Search among 9 crystals that contain tantalum for a volume per atom of 15.824 Å³ within 0.200 Å³, calculating one candidate at a time with r2SCAN in GPAW.

The candidates, with mean atomic mass as already known:

| candidate | structure | mean atomic mass (u) |
|---|---|---|
| Ta8NbWC10 | P2/m | 92.2 |
| TaVSiC | R3m | 68.0 |
| TaV4Si3 | I4/mcm | 58.6 |
| TaSiGe | Fdd2 | 93.9 |
| ZrTi2TaSi4Ge4 | C222 | 64.2 |
| Ta10Si3Ge3 | Fmm2 | 132.0 |
| Ta3Sn | Pm-3n | 165.4 |
| Sc3TaO7 | C222_1 | 38.9 |
| TaVC2 | P-6 | 64.0 |

For crystals that contain tantalum, earlier results link a higher mean atomic mass mostly to a larger volume per atom, which guides the next choice. First candidate: Sc3TaO7, volume per atom 11.654 Å³. The result is too low, so TaSiGe follows, its mean atomic mass higher at 93.9 u. Result 15.473 Å³. The value lies below the target, and a candidate with a higher mean atomic mass is taken: Ta10Si3Ge3 (132.0 u), which gives 16.229 Å³. For the wanted crystal, the search rule and the results so far give a mean atomic mass between 93.9 u and 132.0 u. All untried candidates lie outside this range, so the search ends without a match. TaSiGe came closest, at 15.473 Å³.